Target: elastic constant C12 = 137 GPa ± 1 GPa. Candidates: 12 crystals of space group R3. Method: MACE-MPA-0+D3(BJ) in MACE 0.3.16, one candidate per run.

Known formation energy of the candidates (earlier calculations):

| candidate | formation energy (eV/atom) |
|---|---|
| Li2TiTeO6 | -2.2276 |
| Mg2SiSnO6 | -2.6205 |
| GaBi3O6 | -1.5332 |
| ScGa3O6 | -2.4727 |
| MgZnGe2O6 | -2.0871 |
| MgZnSi2O6 | -2.6754 |
| MgZnSn2O6 | -2.0526 |
| Sc2GaInO6 | -2.8208 |
| LuGaIn2O6 | -2.3642 |
| Lu3GaO6 | -3.4123 |
| GaIn2BiO6 | -1.7483 |
| LuScAl2O6 | -3.5253 |

For crystals of space group R3, earlier results indicate that the elastic constant C12 is mostly lower where the formation energy is higher. The search uses this as a guide.

Calculation begins with ScGa3O6, which gives 164 GPa. Since the value lies above the target, GaIn2BiO6 is chosen for its higher formation energy of -1.7483 eV/atom. It yields 137 GPa. This is the crystal sought. The search is complete after two runs.